This entry determines, by calculations with PBE in VASP, the biaxial strain in the (0001) plane that brings the volume per atom of Al2PN (P3m1) to 15.122 Å³ within 0.060 Å³. The settings open to calculation are restricted to -4.5, -3, -1.5 and 0 %.

The first calculation, at −1.5 %, yields 14.930 Å³.

The search has so far produced a value that is too low. Because stretching a crystal usually gives it more volume, it proceeds to 0 %, where the result is 15.248 Å³.

The target of 15.122 Å³ lies between the results for −1.5 % and 0 %, which are neighbouring settings, but neither falls within the tolerance. The closer of the two is 0 %, at 15.248 Å³. A linear interpolation between them reaches the target at about −0.6 %.